Calculations with r2SCAN+D3(BJ)-ATM in the unnamed code are used to find the thickness of a film with (001) faces at which the mean nearest-neighbour distance of ScVO4 (I4_1/a) comes to 1.7843 Å, to within 0.0001 Å. Calculations are available only at 5.3, 7.9, 10.6 and 13.2 Å.

The search begins at 7.9 Å, where the result is 1.7840 Å. The value lies below the target, but with only one point the direction in which to proceed is undetermined. A run at 13.2 Å gives 1.7881 Å.

The results at 7.9 Å and 13.2 Å lie on either side of the target. A run at 10.6 Å, which falls between them, gives 1.7843 Å. The value is thus close enough to the target of 1.7843 Å, and the search concludes.